Finding the biaxial strain in its plane that gives NbSn2BiO6 (single layer) a desired film height

We next determine the biaxial strain in its plane that gives NbSn2BiO6 (single layer) a film height of 4.271 Å, within 0.010 Å, through a series of PET-MAD-S 1.6 calculations in UPET. Runs are available at 0, +0.8, +1.6 and +3.2 % and at no other settings.

The first run, at 0 %, gives 4.382 Å. Because the first run was already at a limit of the range and came out too high, the remaining choices all fall on one side. +0.8 % was next in line and produced 4.323 Å. From a straight line through the last pair of results, the target should be reached near +1.51 %. The nearest setting available to us is +1.6 %, and it yields 4.266 Å. The result falls within the tolerance, so this setting is the one we keep.

The runs are gathered below, in the same order in which they were performed.

| strain (%) | height (Å) |
|---|---|
| 0 | 4.382 |
| 0.8 | 4.323 |
| 1.6 | 4.266 |